## Searching sheets that contain zirconium for a target work function

Among 8 sheets that contain zirconium, we seek one whose work function equals 5.51 eV within 0.02 eV. The work function is computed with PBEsol in VASP, for a single candidate per run.

For each candidate, the mean nearest-neighbour distance is known from previous calculations, as listed here.

```
candidate      mean nearest-neighbour distance (Å)
ZrHfTi2Se8                                  2.5729
ZrHfV2Se5S3                                 2.4717
ZrHfBi2ICl                                  2.7542
Zr2Sn2Te3SeS4                               2.6503
ZrHfTe2S2                                   2.6383
Zr2Sn2Se5S3                                 2.5961
Zr2TeSe3                                    2.7008
ZrTiSe2S2                                   2.4859
```

The choice is guided by earlier results for sheets that contain zirconium. In those, crystals with a larger mean nearest-neighbour distance mostly show a smaller work function. The first candidate is ZrHfTe2S2. Its work function comes out as 5.08 eV. That is too low, so a crystal with a smaller mean nearest-neighbour distance is next: ZrHfTi2Se8, with a mean nearest-neighbour distance of 2.5729 Å. It gives 5.32 eV. The result is below the target. We therefore choose a candidate with a smaller mean nearest-neighbour distance, namely ZrTiSe2S2 (2.4859 Å), and obtain 5.50 eV. This crystal is therefore the one we were looking for, and the search ends after three runs.